Search over biaxial strain in the (100) plane for a target volume per atom of Zr4HfO10 (I4/m)

The aim was to find the biaxial strain in the (100) plane that brings the volume per atom of Zr4HfO10 (I4/m) to 11.279 Å³, within 0.010 Å³. I calculated it with PBE in the unnamed code. Only the settings 0, +0.5, +1 and +1.5 % are open to calculation here.

The first run, at 0 %, gives 11.134 Å³. The current value is too low. From physics, stretching a crystal usually gives it more volume. The next setting is therefore +1 %, and there the value is 11.281 Å³. With this result the search is finished, after two runs in total. An interpolation between the runs gives about +0.986 % for exactly 11.279 Å³.